## Biaxial strain in the (001) plane as a control parameter for the density of AlGaIn2O6 (Cm)

Calculations with PBEsol in VASP 6.6.1 are used to find the biaxial strain in the (001) plane at which the density of AlGaIn2O6 (Cm) is 5.95 g/cm³, within 0.01 g/cm³. Calculations can be carried out only at -2, -1, 0, +1 and +2 %.

The initial run is made at -2 % and yields 6.15 g/cm³.

The current value is too high. It is known that stretching a crystal usually lowers its density. The search therefore moves to -1 %, which yields 6.08 g/cm³.

A linear estimate from the last two runs gives about +0.9 %. Since +1 % is the nearest available setting, it is used next, yielding 5.95 g/cm³.

Since this is within the tolerance, the search terminates here, having required three runs.